### The mean nearest-neighbour distance of crystals of space group Cm: a search for a given value

The question was which of 17 crystals of space group Cm had a mean nearest-neighbour distance of 2.1064 Å, within 0.0300 Å. The mean nearest-neighbour distance was calculated for one candidate at a time with PET-OMat-S in UPET.

The search made use of the mean atomic mass, known for every candidate, as listed in the following table.

```
candidate    mean atomic mass (u)
Si2Ge2PbC                    70.1
Ti2Pt2SeS7                   65.8
Sn2TeSe                     111.0
Al2InB3Sb6                   77.6
Hf2CoNi3Si4                  70.4
Zn2Hg3Se2S3                  98.7
YGa2InN4                     49.9
TaNbAl2O8                    38.0
ZrTa2W3C6                    89.7
Si5Ge5SnC                    52.9
Mg3Zn2CdO6                   34.3
GaIn2As2P                    80.0
AlIn3Bi2As2                 117.4
Zr7HfC3N5                    57.7
CoNiPt2                     126.9
Si2SnC3                      35.2
MgVPO6                       22.5
```

In selecting candidates, I relied on the trend found earlier for crystals of space group Cm: those with a higher mean atomic mass mostly showed a larger mean nearest-neighbour distance.

The first candidate was ZrTa2W3C6, whose mean nearest-neighbour distance came out as 2.1787 Å.

This was too high, so a crystal with a lower mean atomic mass was tried next: GaIn2As2P, with a mean atomic mass of 80.0 u. It gave 2.4936 Å.

The calculation for GaIn2As2P did not follow the rule of thumb and led away from the target, so the mean atomic mass was not the only factor. Further candidates were then tried. To bring the value down, the search moved to a lower mean atomic mass: TaNbAl2O8, with 38.0 u, gave 1.8803 Å.

A straight line through the last two results gave about 53.5 u for the mean atomic mass at the target. The candidate left closest to this was Si5Ge5SnC, at 52.9 u, and it gave 2.2677 Å.

From the last two results, a straight line suggested a mean atomic mass of about 46.7 u. Among those left, YGa2InN4 was nearest at 49.9 u, and its result was 2.1130 Å.

This crystal met the target within the tolerance, which concluded the search after five runs.